Using VASP 6.6.1 with PBE, we change the biaxial strain in the (001) plane for Sc2SiGe (Amm2) until its Fermi velocity lies within 0.004 ×10⁵ m/s of 4.423 ×10⁵ m/s. Relaxation of the structures had been done earlier, with PBEsol. Calculations are limited to the settings -0.5, 0, +0.5 and +1 %.

At -0.5 %, the first result is 4.443 ×10⁵ m/s. Since the first run, at an extreme setting, came out too high, the search can only move in one direction. +0.5 % is next and yields 4.396 ×10⁵ m/s. From a straight line through the last two points, the target lies at about -0.07 %. At 0 %, the nearest available setting, the run gives 4.423 ×10⁵ m/s. The result is close enough to 4.423 ×10⁵ m/s, and the search ends here.